To find the share of Mo replaced by W that brings the maximum atomic spin moment of Fe3Mo3Ge2 (Pmmm) to 2.242 μB (tolerance 0.003 μB), we ran a series of PBE calculations in GPAW 26.7.0. Only the settings 0, 33.3, 66.7 and 100 % are accessible in the present set of runs.

The first run, at 100 %, gives 2.212 μB.

66.7 % was tried next, because the first run, made at the end of the range of settings, gave a value that was too low and left candidates on one side only. It gave 2.233 μB.

Because the previous step did not go far enough, the next run was at 33.3 %. It gives 2.240 μB.

The result agrees with the target of 2.242 μB within the tolerance, so the search stopped here.